### Biaxial strain in the (001) plane as a handle on the band gap of InBN2 (P-4m2)

The task is to find the biaxial strain in the (001) plane that brings the band gap of InBN2 (P-4m2) to 0.70 eV, within 0.01 eV, using PBEsol in VASP. The runs available to us cover -3, -2, -1 and 0 %, and nothing in between.

Our first run is at 0 %, and it returns 0.77 eV. Look at where we started: an end of the range, and the value was already too high. Only one direction is left, so we go to -2 %, which gives 0.70 eV. Close enough to 0.70 eV, and the search ends after two runs.